The target is an ionisation energy of 4.2 eV, within 0.2 eV. There are 14 films with (0001) faces to choose from. Candidates are calculated one by one, using r2SCAN in VASP 6.6.1. The band gap of every candidate is known from earlier calculations. Here they are.

| candidate | crystal structure | film | band gap (eV) |
|---|---|---|---|
| LaCl3(0001) | P6_3/m | 4.4 Å | 5.3 |
| Lu2S3(0001) | R-3c | 6.0 Å | 2.3 |
| La2O3(0001) | P-3m1 | 5.9 Å | 4.4 |
| Na3Sb(0001) | P6_3/mmc | 19.1 Å | 1.0 |
| Ge(0001) | P6_3/mmc | 16.5 Å, H-capped | 0.3 |
| GaP(0001) | R-3m | 6.4 Å | 2.1 |
| Si3N4(0001) | P6_3/m | 4.4 Å | 1.7 |
| MgSiO3(0001) | R-3 | 13.7 Å | 4.6 |
| Ga2O3(0001) | R-3c | 6.7 Å | 3.7 |
| Si2Ge2H(0001) | – | 13 Å, H-capped, H at the surface | 0.9 |
| SiO2(0001) | P3_221 | 7.3 Å | 4.3 |
| LuOF(0001) | R-3m | 12.4 Å | 5.1 |
| Y2O3(0001) | P-3m1 | 17.4 Å | 4.8 |
| Sc2O3(0001) | R-3c | 4.8 Å | 3.0 |

The choice is guided by earlier results. In films with (0001) faces, the band gap and the ionisation energy mostly rise together. A larger band gap points to a higher ionisation energy.

SiO2(0001) is calculated first. The result is 8.8 eV.

Too high. The next candidate needs a smaller band gap. That is Ge(0001), at 0.3 eV. Its result is 4.3 eV.

The search ends here. This crystal is the one sought.